The task is to find, among 12 crystals of three elements, one with a mean nearest-neighbour distance of 2.6878 Å ± 0.0300 Å. Candidates are calculated one after another with WC in Quantum ESPRESSO. As a guide, the mean atomic mass of each candidate, already known, is listed in the following table.

| candidate | structure | mean atomic mass (u) |
|---|---|---|
| Sc3TlC | Pm-3m | 70.3 |
| MgZn3O4 | Amm2 | 35.6 |
| HfSnO4 | P4/mmm | 60.2 |
| Zr2SN2 | P-3m1 | 48.5 |
| B2SbN | P-4m2 | 39.3 |
| KCdF3 | cubic perovskite | 41.7 |
| GaAlP2 | P3m1 | 39.7 |
| NbAlO4 | P-4m2 | 30.6 |
| Ga3InSb4 | P-43m | 101.4 |
| ScPtSb | half-Heusler | 120.6 |
| NaSbS2 | P4/mmm | 52.2 |
| Ti4CN3 | P4/mmm | 30.7 |

In earlier results for crystals of three elements, those with a higher mean atomic mass mostly also had a larger mean nearest-neighbour distance. This trend is used to decide which candidate to try next.

The first candidate is Ti4CN3, with a mean nearest-neighbour distance of 2.1064 Å. Since the value is too low, the next crystal should have a higher mean atomic mass. The choice is Sc3TlC, at 70.3 u, and it yields 2.4387 Å. The straight line through the two latest results reaches the target at a mean atomic mass near 100.0 u, so Ga3InSb4, at 101.4 u the nearest remaining choice, is calculated next. It gives 2.6794 Å. The result matches the target of 2.6878 Å within the tolerance, and this crystal is the one sought. The search ends after three runs.